# Density of states near the Fermi level across crystals of space group C2/m that contain nitrogen and the search for a target value

Using PBE in VASP 6.6.1, the density of states near the Fermi level of 15 crystals of space group C2/m that contain nitrogen is calculated one at a time until one comes to 0.407 states/eV per atom, within 0.008 states/eV per atom.

The table below lists the mean nearest-neighbour distance for each candidate, taken from earlier calculations.

| candidate | mean nearest-neighbour distance (Å) |
|---|---|
| Zr2CN | 2.312 |
| Hf3NbN4 | 2.229 |
| HfTi3N4 | 2.123 |
| Zr4HfN5 | 2.269 |
| Ti4CN3 | 2.124 |
| Ta4Nb2N3 | 2.158 |
| Hf5C2N3 | 2.277 |
| WN | 2.072 |
| Nb4SiCN2 | 2.201 |
| Zr5C2N3 | 2.300 |
| HfWMo2N4 | 2.195 |
| Ti4NbN5 | 2.113 |
| ZrTiN2 | 2.173 |
| Ca2WN2 | 2.125 |
| Hf2CN | 2.263 |

In earlier results for crystals of space group C2/m that contain nitrogen, the ones with a larger mean nearest-neighbour distance were mostly the ones whose density of states near the Fermi level was lower, and that guided the order of the search.

Starting with Ta4Nb2N3, the result was 0.382 states/eV per atom. The value is too low, so the next choice was Ca2WN2, whose mean nearest-neighbour distance is smaller at 2.125 Å. It came out at 0.412 states/eV per atom. That matches the target of 0.407 states/eV per atom within the tolerance, so this is the crystal I was looking for. It took two runs to find it.